The aim is to identify which of 14 crystals of space group Cmc2_1 has an effective electron mass of 0.502 mₑ, to within 0.060 mₑ. The effective electron mass is calculated with r2SCAN in VASP, one candidate at a time. The band gap of each candidate is known from earlier calculations and is listed in the following table.

```
candidate  band gap (eV)
RbKS3               1.68
CdHg2S3             0.41
Al4CO4              4.36
Li2GeS3             2.83
Ag2GeS3             0.92
La2TiGeO7           2.95
In4CO4              1.46
Ga4CO4              3.20
K2S3                1.63
BaZnF4              5.39
Cd3TeSe2            0.71
Ga3As2P             1.29
La2Ti2O7            3.30
SrZnF4              5.09
```

Among crystals of space group Cmc2_1, a larger band gap has generally been found to accompany a larger effective electron mass in earlier results. The selection of candidates is guided accordingly.

As the first candidate, Al4CO4 is calculated, yielding an effective electron mass of 0.395 mₑ. To raise the result, a candidate with a larger band gap is selected, namely SrZnF4 (5.09 eV). It yields 0.538 mₑ. The deviation from the target lies within the tolerance. This crystal is accordingly the one sought, found after two runs.